A search was made for the share of Pt replaced by Ni at which the volume per atom of PtAs2 (Pa-3) equals 18.04 Å³ to within 0.10 Å³, using r2SCAN as implemented in VASP. Only the settings 0, 25, 50, 75 and 100 % can be examined, as the runs are restricted to these values.

The value obtained at 75 %, the starting point, is 16.44 Å³. To learn how the value responds, a second run at 100 % follows the first, too low, result. It gives 15.83 Å³. Drawing a straight line through the last two points suggests a setting of about 9 %. The calculation at 0 %, the nearest possible value, gives 18.08 Å³. This lies within the tolerance, and the search ended there.